**Searching among crystals of three elements for a set value of Young's modulus**

This search covers 8 crystals of three elements. The target is a Young's modulus of 148 GPa, within 7 GPa. AM05 calculations in SIESTA 5.4.2 are run for one candidate at a time.

The candidates and their mean nearest-neighbour distances, known from earlier calculations, are shown in the table below.

| candidate | structure | mean nearest-neighbour distance (Å) |
|---|---|---|
| CaSnO3 | R-3 | 2.13 |
| TaNiSi | half-Heusler | 2.43 |
| Cs4IBr3 | Im-3m | 3.80 |
| CdCuS2 | P3m1 | 2.33 |
| Na3Li2Cl5 | C2/m | 2.68 |
| BaSnO3 | R-3 | 2.21 |
| YAlN2 | R-3m | 2.21 |
| Hg3PbS4 | P-43m | 2.59 |

Earlier results indicate a rule for crystals of three elements. Those with a larger mean nearest-neighbour distance mostly show a lower Young's modulus. The search relies on this rule. The first candidate is Cs4IBr3. Its Young's modulus comes out as 20 GPa. The value is below the target. The next candidate needs a smaller mean nearest-neighbour distance. Na3Li2Cl5 has 2.68 Å and gives 39 GPa. The result falls short of the target. So we choose CaSnO3, whose mean nearest-neighbour distance is smaller at 2.13 Å. Its result is 145 GPa. This crystal meets the requirement. The search ends after three runs.